A search among crystals that contain copper for a given Debye temperature

Among 10 crystals that contain copper, one with a Debye temperature of 434.42 K, within 7.00 K, is sought. Calculations with MACE-MPA-0 in MACE 0.3.16 are run one candidate at a time. We start from known values of the volume per atom. Earlier calculations give them for all candidates, as listed below.

| candidate | volume per atom (Å³) |
|---|---|
| Al8CoCu3 (C2) | 14.6 |
| CoNi3Cu2Sn2 (Pm) | 13.3 |
| Al2Ni2CuAg5 (Pm) | 15.6 |
| GaNi4CuSe8 (F-43m) | 19.2 |
| CoCu (R-3m) | 11.4 |
| AlCoCu (P3m1) | 12.2 |
| NiCu2Ir (P3m1) | 12.6 |
| BaSrCuO3 (Pmmm) | 16.3 |
| Al3CoNiCu (P3m1) | 12.2 |
| Ti5Cu3 (P4/mmm) | 15.2 |

For crystals that contain copper, earlier results link the volume per atom and the Debye temperature. A larger volume per atom mostly means a lower Debye temperature. The choice of candidates follows this rule. We start with GaNi4CuSe8, which gives 260.61 K. The result is below the target. The next choice is CoNi3Cu2Sn2, with a smaller volume per atom of 13.3 Å³. It gives 329.13 K. The value falls short of the target. CoCu, whose volume per atom is smaller at 11.4 Å³, is calculated next. It gives 434.83 K. The value fits the target within the tolerance. The search ends after three runs.